### Setting the band gap of BN (P-6m2) by biaxial strain in the (0001) plane

For BN (P-6m2), the biaxial strain in the (0001) plane is varied until the band gap equals 4.21 eV within 0.01 eV. Each run is an LDA calculation in FLEUR. The crystal structures were relaxed beforehand with a different method, rev-vdW-DF2. The accessible settings are limited to -1, 0, +1 and +2 %.

The first run, at 0 %, gives 4.16 eV. Since the result falls short of the target and a single point gives no direction, a probe at −1 % follows. It returns 4.21 eV. This satisfies the tolerance, so no further runs are needed. Total: two runs.